The volume per atom of TiGe2O6 (C2) should come to 15.04 Å³, within 0.03 Å³. The question is which strain along [001] under uniaxial stress achieves this, and PET-MAD-S 1.6 calculations in UPET settle it. Runs were possible at a fixed set of values, namely -3, -1.5, 0, +1.5 and +3 %.

A first run at +1.5 % returns 15.35 Å³.
The value stands too high at this point. Because stretching a crystal usually gives it more volume, the right move is clear. The search goes to −1.5 %. There it finds 15.06 Å³.
The value falls within the tolerance. With two runs, the search is complete.